Which pressure gives La2MoN2O2 (P-6m2) a mean nearest-neighbour distance of 2.169 Å, to within 0.004 Å? PBEsol runs in VASP 6.6.1 settle this. The accessible settings are limited to 0, 5, 10 and 20 GPa.

At 20 GPa the first run gives 2.139 Å. The result so far is too low. As pressure usually brings the atoms closer together, the search moves to 5 GPa, which yields 2.189 Å. A straight line through the last two runs reaches the target at about 11.0 GPa. The nearest available setting is 10 GPa, which gives 2.171 Å. The target 2.169 Å is met within the tolerance, and the search ends.